I searched 9 crystals of space group R3 for a Young's modulus of 182.7 GPa, allowing 6.0 GPa either way, calculating one candidate at a time with SevenNet-l3i5 in SevenNet.

Each candidate's formation energy is known from earlier calculations and is given in the following table.

```
candidate	formation energy (eV/atom)
Mg2GeSnO6	-2.058
Li2NbBiO6	-1.797
KNaTaNbO6	-2.534
Sc4AlGa3O12	-2.771
Zr3HfZn4O12	-2.530
Ni8Si7Ge	-0.404
Mg2GeSnSe6	-0.547
Mg2GeSnS6	-0.671
HfZn2SiO6	-2.312
```

The choice of candidates follows earlier results for crystals of space group R3: there, those whose formation energy is higher mostly have a Young's modulus that is lower. The first candidate was Li2NbBiO6. Its Young's modulus came out as 52.1 GPa. Since the result was too low, the next candidate needed a lower formation energy. I chose Sc4AlGa3O12, with -2.771 eV/atom, and got 208.9 GPa. A linear estimate from the last two results points to a formation energy of about -2.608 eV/atom. Among those left, KNaTaNbO6 with -2.534 eV/atom comes closest, and its result was 81.9 GPa. The search ended with no crystal found. From the rule I followed and the values collected so far, I expected the formation energy of the wanted crystal to fall between -2.771 eV/atom and -2.534 eV/atom. No candidate left untried has a formation energy in that interval. Of the crystals I did compute, Sc4AlGa3O12 came closest, with 208.9 GPa.